### Search among crystals of space group Pmm2 for a crystal with a given Young's modulus

Aim: a crystal among 11 crystals of space group Pmm2 with a Young's modulus of 105.02 GPa, within 2.00 GPa. Method: r2SCAN in VASP 6.6.1, one candidate at a time. From earlier calculations I already have the formation energy for every candidate:

\begin{tabular}{lr}
\hline
candidate & formation energy (eV/atom) \\
\hline
Al4Sb3P & -0.3343 \\
Ga4SbAs3 & -0.3768 \\
In4SbAsP2 & -0.3101 \\
In4Sb3P & -0.2457 \\
Ga4Sb3P & -0.2587 \\
GaInAsP & -0.4025 \\
In4SbP2N & -0.1477 \\
Al4SbAs3 & -0.5132 \\
CdHgSeS & -0.4859 \\
TiMoN2 & -1.2618 \\
Al4As3P & -0.6570 \\
\hline
\end{tabular}

Among crystals of space group Pmm2, a higher formation energy has mostly gone with a lower Young's modulus in earlier results. I let this guide my choice.

1. I start with Al4As3P. Its Young's modulus comes out as 117.79 GPa.
2. The last value is too high. I continue with Al4SbAs3, whose formation energy of −0.5132 eV/atom is higher, and get 103.66 GPa.

This crystal is the one I was looking for, so the search ends here.